# Screening of crystals of space group I4/mmm for a target formation energy

A formation energy of -2.297 eV/atom, within 0.090 eV/atom, is the target for a search among 10 crystals of space group I4/mmm. The calculations use r2SCAN in VASP 6.6.1, one candidate after another. From earlier calculations, the candidates have the following values of mean nearest-neighbour distance:

```
candidate,mean nearest-neighbour distance (Å)
Ta2Ag3,2.84
NiPd2Si6,2.42
In2NiO4,1.97
ZnBi2,3.03
Hf3Nb2S10,2.65
HgSn2Te2Se,2.83
Ba2Ti2S5O,2.46
La2As,3.17
ThCu2Ge2,2.59
BaSr2Sn4PbO12,2.20
```

Among crystals of space group I4/mmm, a larger mean nearest-neighbour distance has mostly gone with a higher formation energy in earlier results, and the search uses this as a guide. Starting with HgSn2Te2Se, the result is -0.209 eV/atom. The result is too high. A crystal with a smaller mean nearest-neighbour distance follows, BaSr2Sn4PbO12 at 2.20 Å, and gives -2.262 eV/atom. This is the crystal that was looked for, and the search stops here.